The goal was to identify which of 11 crystals of space group R3m that contain phosphorus has a minimum direct gap of 1.239 eV to within 0.080 eV. For this purpose, the minimum direct gap was calculated with SCAN in VASP, one candidate after another.

Earlier calculations provide the volume per atom for each candidate, and these values are collected in the following table.

| candidate | volume per atom (Å³) |
|---|---|
| AlInAsP | 24.1 |
| B5As4P | 13.2 |
| InBPN | 13.8 |
| Al3GaInP5 | 21.4 |
| AlGa2In2P5 | 22.3 |
| Al3Ga4As6P | 22.4 |
| B5As2P3 | 12.4 |
| GaAlP2 | 20.3 |
| Al5Sb2P3 | 23.7 |
| ZnAlPS | 19.9 |
| AlInP2 | 22.8 |

Earlier results for crystals of space group R3m that contain phosphorus show that those with a larger volume per atom mostly have a smaller minimum direct gap, and this trend guided the choice among the candidates.

1. The search started with Al5Sb2P3, whose minimum direct gap comes out as 0.994 eV.
2. This is below the target, so we turned to a crystal with a smaller volume per atom, namely Al3Ga4As6P (22.4 Å³), which gives 1.097 eV.
3. Going by a linear estimate through the last two results, the target lies at a volume per atom near 20.6 Å³. Among the remaining crystals, GaAlP2 is closest with 20.3 Å³, and it gives 2.223 eV.
4. A straight line through the last two results puts the target at a volume per atom of about 22.1 Å³. Of the candidates left, AlGa2In2P5 comes nearest, with 22.3 Å³. It gives 1.254 eV.

With agreement within the tolerance, this crystal is the one sought, found after four runs.